Selecting among crystals of space group R-3m a crystal with a chosen volume per atom

This section shows how to search a set of 13 crystals of space group R-3m for a volume per atom of 29.385 Å³, within 0.900 Å³. The volume per atom of each candidate is calculated in turn with PBEsol+D3(BJ) in GPAW 26.7.0.

The table below gives the mean atomic mass of each candidate, which is known in advance.

| candidate | mean atomic mass (u) |
|---|---|
| NaInF4 | 35.63 |
| LiICl2 | 51.19 |
| NaInCl4 | 46.60 |
| B6Bi | 39.12 |
| Cs2BrCl | 95.29 |
| HgPbS2 | 117.98 |
| B6As | 19.97 |
| Na2BrCl | 40.33 |
| LiAlO2 | 16.48 |
| NaHF2 | 15.50 |
| CsICl2 | 82.68 |
| Sb2Se3 | 96.09 |
| Sb2Te3 | 125.26 |

To choose among the candidates, we can draw on earlier results for crystals of space group R-3m. In these, crystals with a higher mean atomic mass mostly have a larger volume per atom. For the first run we choose Sb2Se3, and obtain 24.742 Å³. We are below the target, so we look for a higher mean atomic mass. The choice falls on HgPbS2, with 117.98 u, which gives 22.077 Å³. Contrary to the rule of thumb, HgPbS2 moves the result away from the target. We should keep in mind that other factors besides the mean atomic mass play a part. We are below the target, so we look for a higher mean atomic mass. The choice falls on Sb2Te3, with 125.26 u, which gives 29.671 Å³. Its value matches the target of 29.385 Å³ within the tolerance, so this crystal is the one we sought.